Finding the right shear modulus among crystals that contain tin

Using UPET with PET-OMat-S, we calculate the shear modulus of 10 crystals that contain tin one at a time until one comes within 2.0 GPa of 58.2 GPa. The table below summarizes what earlier calculations give for the mean nearest-neighbour distance of each candidate.

```
candidate	mean nearest-neighbour distance (Å)
Si4GeSn (Pmma)	2.4334
Co7Sn4 (P-6m2)	2.4952
Hf5SnN8 (F-43m)	2.1271
La2AuPt3Si3Sn (P1)	2.6150
CaCdSn2 (P4/mmm)	3.3286
MgAgSn (half-Heusler)	2.8393
NiCuPdSn (Pmm2)	2.6909
Sr4Sn2BiSbP4 (I4mm)	2.6905
SiSnC (Cm)	2.0946
Th3Co3SnPb2 (Amm2)	2.8355
```

For crystals that contain tin, a larger mean nearest-neighbour distance has mostly gone along with a lower shear modulus in earlier results. That trend guides which candidate to try.

The first candidate is Th3Co3SnPb2, with a shear modulus of 41.7 GPa.

With the result below the target, we try Co7Sn4, whose mean nearest-neighbour distance of 2.4952 Å is smaller. Its result is 43.9 GPa.

The value falls short, so we move to Hf5SnN8, with a smaller mean nearest-neighbour distance of 2.1271 Å, and obtain 85.6 GPa.

A linear estimate through the two most recent results gives a mean nearest-neighbour distance of about 2.3690 Å. Of the candidates still available, Si4GeSn lies nearest at 2.4334 Å, and its result is 45.5 GPa.

Taken together, the results and the rule behind the search suggest that the wanted crystal has a mean nearest-neighbour distance somewhere between 2.1271 Å and 2.4334 Å. Among the candidates not yet tried, there is none in that range, and so the search closes without a match. Of everything computed, Si4GeSn's 45.5 GPa came nearest.